For ZnS (wurtzite), which biaxial strain in the (0001) plane gives a strain normal to the plane of 1.169 %, to within 0.200 %? Calculations with PBE+D3, run in Quantum ESPRESSO, will tell us. Calculations can only be run at the following settings: -2.4, -1.2, +1.2 and +2.4 %.

Starting at +1.2 %, we obtain −0.773 %. The value so far is too low. Since a crystal that is stretched in a plane usually gets thinner across it, the next setting should be −2.4 %, which gives 1.521 %. With the target bracketed by the runs at −2.4 % and +1.2 %, the next choice is −1.2 %. This gives 0.753 %. The search ends without a match. Settings −2.4 % and −1.2 % are neighbours and their results lie on either side of 1.169 %, but both miss the tolerance. Of the two, −2.4 % comes closest with 1.521 %. Joining the two results with a straight line gives an estimate of about −1.9 % for the target.